Finding the strain along [110] under uniaxial stress that gives InAs (zinc blende) the volume per atom we want

The question here is simple: which strain along [110] under uniaxial stress gives InAs (zinc blende) a volume per atom of 27.937 Å³, to within 0.010 Å³? We answer it step by step with PBEsol calculations in Quantum ESPRESSO. We are limited to a fixed set of settings here, namely -2.25, -1.5, -0.75 and 0 %, so no other values can be chosen.

Our first calculation is at -0.75 %. The result is 28.129 Å³. At the moment the value is too high. It helps to recall that stretching a crystal usually gives it more volume. Following this, we choose -2.25 %, and the result is 27.936 Å³. This is near enough to 27.937 Å³, so we stop after two runs. An interpolation between the runs suggests that exactly 27.937 Å³ lies at about -2.242 %.